### Searching crystals that contain gallium for a target band gap

Which of 9 crystals that contain gallium reaches a band gap of 0.5 eV, within 0.1 eV? We answer by computing candidates in turn with r2SCAN in VASP 6.6.1. The crystal structures were relaxed beforehand with PBEsol. The following table gives the known mean atomic mass for all candidates.

| candidate | structure | mean atomic mass (u) |
|---|---|---|
| GaInSbN | R3m | 80.1 |
| AlGa2In3N6 | Cm | 49.6 |
| Al3Ga2In3As6P2 | Pm | 67.3 |
| Y2Ga3InN6 | P31m | 48.8 |
| YGa2N3 | Cm | 45.1 |
| Ga2CuAgO4 | P-6m2 | 46.9 |
| YAlGaN3 | C2/m | 37.9 |
| Al2Ga3InAs6 | C222 | 69.0 |
| AlGaIn2As2P2 | Pmm2 | 67.3 |

Previous results on crystals that contain gallium indicate that the band gap is mostly smaller where the mean atomic mass is higher. The search relies on this trend.

The first candidate is YGa2N3. Its band gap comes out as 1.6 eV. This exceeds the target. The next candidate has a higher mean atomic mass. We choose Al2Ga3InAs6, with 69.0 u, which yields 1.2 eV. Since the value is above the target, we try GaInSbN, with a higher mean atomic mass of 80.1 u. This gives 0.0 eV. A total of three runs did not yield the wanted crystal. The search rule, together with these results, points to a mean atomic mass between 69.0 u and 80.1 u. None of the untried candidates has a mean atomic mass within these bounds. The result closest to the target was that of GaInSbN, at 0.0 eV.